We seek the biaxial strain in the (001) plane at which Bi (Cmce) attains an in-plane stress of -0.46 GPa, within 0.06 GPa, using PET-OMat-S calculations in UPET 0.3.1. Calculations are, however, available only at -1, -0.5, +0.5 and +1 %, so the answer must be drawn from these settings alone.

We begin at -1 %, which gives -0.59 GPa. +0.5 % is the setting taken next. The reasoning is straightforward: the value is at present too low, and more stretching needs more tensile stress. At +0.5 % the calculation gives 0.26 GPa. Between -1 % and +0.5 % the target must be crossed, and so -0.5 % is chosen next. The result is -0.29 GPa. Between the neighbouring settings -1 % and -0.5 % the result passes through the target of -0.46 GPa, but neither setting brings it within the tolerance. The nearest result is that of -1 %, namely -0.59 GPa. Interpolating linearly, the target would be reached at approximately -0.78 %.